Which biaxial strain in the (001) plane gives NiPtSi2 (P2_1) the wanted volume per atom

We look for the biaxial strain in the (001) plane that brings the volume per atom of NiPtSi2 (P2_1) to 13.574 Å³ (tolerance 0.010 Å³), calculating with PBEsol in VASP. Runs are restricted to 0, +1, +2 and +3 %, and no other settings can be requested.

The search begins at 0 %, with a result of 13.415 Å³. Stretching a crystal usually gives it more volume. With the value so far too low, the search continues at +2 %, which yields 13.575 Å³. That is close enough to the target of 13.574 Å³, and no further runs are needed.